## Searching crystals that contain indium for a given band gap

Using GPAW 26.7.0 with r2SCAN, the band gap is calculated for one of 9 crystals that contain indium after another, until one comes within 0.07 eV of 0.35 eV.

The mean atomic mass of each candidate is already known and listed below.

```
candidate           mean atomic mass (u)
InCuPdBi (P3m1)                    123.4
ScInO3 (R3c)                        41.6
Ga4InN5 (I-4)                       46.4
AlGa2In2Sb5 (Imm2)                 100.5
GaIn3Sb2As2 (P3m1)                 100.9
InTlS2 (R-3m)                       95.8
AlGa6InSb8 (F-43m)                  95.9
AlInAsP (R3m)                       61.9
Al3InSe6 (Cm)                       67.0
```

Earlier results for crystals that contain indium show that those with a higher mean atomic mass mostly have a smaller band gap, which helps guide the choice. The first crystal calculated is AlInAsP. Its band gap is 1.70 eV. Too high. Moving to a higher mean atomic mass, the next choice is AlGa6InSb8 (95.9 u), which yields 0.40 eV. So this is the crystal in question, and the search stops after two runs.